### A wanted effective electron mass and where to find it among crystals that contain aluminium

We now ask which of 9 crystals that contain aluminium has an effective electron mass of 0.31 mₑ, within 0.02 mₑ, calculating the effective electron mass for one candidate at a time with WC in PySCF. The crystal structures used here had been relaxed beforehand with PBEsol. Before starting, we list the band gap of each candidate, which is known from earlier calculations.

| candidate | structure | band gap (eV) |
|---|---|---|
| GaAl3N4 | P-43m | 3.33 |
| AlIn3N4 | P-43m | 0.49 |
| Al2AsP | R3m | 1.26 |
| Al4AsP3 | P-43m | 1.21 |
| YAl3N4 | P-43m | 2.33 |
| Sc3AlN4 | P-43m | 2.45 |
| AlInB2N4 | P3m1 | 0.95 |
| Al3Sb2As | P3m1 | 0.39 |
| YAl2GaN4 | P-42m | 1.82 |

Our choice is guided by earlier results for crystals that contain aluminium, in which a larger band gap mostly went along with a larger effective electron mass. Our first choice is Sc3AlN4, for which we obtain 0.49 mₑ. As the last result is too high, we pick Al2AsP, whose band gap of 1.26 eV is smaller, and find 0.30 mₑ. This crystal thus meets the target of 0.31 mₑ within the tolerance, and the search is complete after two runs.